How the pressure is chosen to give Ag (hcp) a wanted c-axis Drude plasma energy

For Ag (hcp), a c-axis Drude plasma energy of 9.197 eV is wanted, with a tolerance of 0.007 eV. The pressure is changed from run to run, and the c-axis Drude plasma energy is calculated each time with PBEsol in FLEUR. Calculations can be run only at the following settings: 0, 1.5, 3 and 4.5 GPa.

First, the calculation is run at 0 GPa, giving 9.053 eV.

The first run was made at an end of the range, and the value obtained was too low. Only the settings on one side therefore remain, so 3 GPa is tried next. It gives 9.140 eV.

A linear estimate from the last two runs puts the target at about 5.0 GPa. Since the nearest setting that can be used is 4.5 GPa, the next run is made there. It gives 9.194 eV.

The target is reached at 4.5 GPa with 9.194 eV, and no further runs are needed.